At which biaxial strain in the (0001) plane does the density of ScGe2SbTe5 (P3m1) come to 5.948 g/cm³, within 0.010 g/cm³? Calculations with rev-vdW-DF2 in VASP 6.6.1 are used to answer this. Only the settings -1.5, -0.75, 0, +0.75 and +1.5 % were available for the runs.

The first run, at 0 %, gives 6.007 g/cm³. With the value too high, the choice of the next setting follows from the fact that stretching a crystal usually lowers its density. It is +0.75 %, with a result of 5.953 g/cm³. With this value inside the tolerance, the search stops after two runs.